The target is a volume per atom of 24.0 Å³ for Ga3CuAs2Te2 (P-4m2), with a tolerance of 0.1 Å³. The share of As replaced by P is varied between runs, each calculated with PBEsol in Quantum ESPRESSO 7.5. At settings other than 0, 25, 50, 75 and 100 %, no runs could be done.

The search begins at 25 %, where the result is 24.4 Å³.

Being too high, the result calls for a change of setting whose direction is not yet known. The run at 0 % gives 24.7 Å³.

A straight line fitted through the two latest points meets the target near 58 %. The closest setting available, 50 %, yields 24.0 Å³.

The result therefore agrees with the target of 24.0 Å³ within the tolerance, and no further run is needed.